### Which of the crystals of space group P-4m2 has the wanted minimum optical phonon frequency

Among 13 crystals of space group P-4m2, one is wanted with a minimum optical phonon frequency of 30 cm⁻¹, give or take 6 cm⁻¹. The minimum optical phonon frequency comes from PBEsol calculations in the unnamed code, run for one candidate at a time.

From earlier calculations, the candidates have the following values of bulk modulus.

```
candidate    bulk modulus (GPa)
GaIn3Sb2As2                  50
Hf2SiGeSe2                  123
VAlN2                       177
Ga3CuP2Te2                   69
ZrTiCo2P2                   190
Al2W5Mo                     263
TiAl2W5                     241
ZnCuS2                       86
Hg4Te3Se                     44
TaIr2Mo5                    296
NiPd2RuGe2                  187
Ba2CdSe2F2                   50
Ga3AlAs4                     70
```

For crystals of space group P-4m2, earlier results point to a simple pattern: the bulk modulus and the minimum optical phonon frequency tend to rise together. A higher bulk modulus mostly means a higher minimum optical phonon frequency, and the choice follows from that.

The first crystal calculated is ZnCuS2. Its minimum optical phonon frequency is 93 cm⁻¹. To bring the value down, a crystal with a lower bulk modulus is needed. GaIn3Sb2As2, with a bulk modulus of 50 GPa, gives 27 cm⁻¹. That is close enough to 30 cm⁻¹, which makes this the crystal the search was after.